This page follows a search among 11 crystals that contain gallium for a band gap of 2.35 eV, within 0.09 eV. Each candidate gets its own PBEsol calculation in VASP. The crystal structures used here are relaxed beforehand with PBE.

The table lists the mean atomic mass of each candidate, which is already known.

| candidate | structure | mean atomic mass (u) |
|---|---|---|
| Ga2BAs3 | Imm2 | 63 |
| AlGa4In3Sb8 | Pm | 102 |
| ScGaN2 | P4/mmm | 36 |
| GaIn6Sb7 | R3m | 115 |
| GaIn2BP4 | Pm | 54 |
| GaIn5N6 | Pmm2 | 61 |
| AlGa5As6 | P3m1 | 69 |
| GaAlAs2 | Pmc2_1 | 62 |
| ScAlGa6O12 | P1 | 34 |
| ScZn2Ga3O8 | R-3m | 37 |
| Nb3Ga | Pm-3n | 87 |

We choose candidates using a trend from earlier results for crystals that contain gallium: where the mean atomic mass is higher, the band gap is mostly smaller. The first candidate is GaAlAs2, and its band gap comes out as 0.76 eV. We need a higher result, so we take ScGaN2, with a lower mean atomic mass of 36 u. The calculation gives 0.00 eV. The result for ScGaN2 runs against the rule of thumb, so other factors besides the mean atomic mass play a part. Since the value is too low, we try ScAlGa6O12, which has a lower mean atomic mass (34 u). It gives 2.41 eV. This is the crystal we look for, and no further candidates are needed.